Locating a prescribed band gap within a set of crystals of four elements

Among 11 crystals of four elements, the aim is to find one with a band gap of 5.488 eV, within 0.100 eV. The band gap is calculated with G0W0@PBE in VASP, one candidate at a time. The atomic positions and cell shapes had been optimised with PBE in advance.

The mean atomic mass is already known for every candidate. The table below lists it.

| candidate | structure | mean atomic mass (u) |
|---|---|---|
| AlGa2In3P6 | Pm | 58.1 |
| SiGeSn2C4 | P3m1 | 48.3 |
| Be2SiGeAs4 | I-4 | 52.3 |
| AlGaAsP | Pmm2 | 50.7 |
| ScInSi2O7 | C2 | 29.8 |
| AlGaCu2O4 | P2/m | 36.0 |
| Li2TaNbO6 | R-3 | 38.4 |
| Al2Ga4Sb3P3 | P-4m2 | 65.9 |
| Li2NbPS6 | R3 | 33.0 |
| Ba2YTaO6 | Fm-3m | 64.1 |
| ScInCu2O4 | P2/m | 43.9 |

For crystals of four elements, the band gap has mostly decreased as the mean atomic mass increased in earlier results. The choice of the next candidate follows this pattern.

For the first candidate, AlGa2In3P6, the band gap is 1.577 eV. Too low a value calls for a lower mean atomic mass. The candidate ScInSi2O7, with 29.8 u, is calculated next and gives 5.537 eV. This is the crystal that was looked for. No further candidate needs to be examined.